Among 11 crystals of space group Imm2, the aim is to find one with a formation energy of 0.38 eV/atom, within 0.04 eV/atom, by calculating the formation energy with PBE in VASP for one candidate after another.

For each candidate, earlier calculations give the mean nearest-neighbour distance shown in the table.

| candidate | mean nearest-neighbour distance (Å) |
|---|---|
| Al4W4Bi3Sb | 2.785 |
| CoIrRuSi6 | 2.328 |
| LaZn2Si2 | 2.611 |
| Al5Sb4As | 2.616 |
| Al3Sb2As | 2.561 |
| GeBi2Te3S | 2.784 |
| AlGa2SbAs2 | 2.535 |
| Zn3Ge3Sb4F4 | 2.290 |
| SiGe8C | 2.360 |
| Zn3Se2S | 2.402 |
| Ga2InAs2P | 2.452 |

Since earlier results for crystals of space group Imm2 show a larger mean nearest-neighbour distance mostly going with a higher formation energy, the candidates are chosen accordingly.

First comes Al3Sb2As, with a formation energy of -0.26 eV/atom.

That is too low, so a crystal with a larger mean nearest-neighbour distance comes next: GeBi2Te3S, whose mean nearest-neighbour distance is 2.784 Å. It gives -0.06 eV/atom.

Too low a result calls for a larger mean nearest-neighbour distance, and Al4W4Bi3Sb, with 2.785 Å, gives 0.40 eV/atom.

Since this is within the tolerance of the target value, this crystal is the one that was looked for, found after three runs.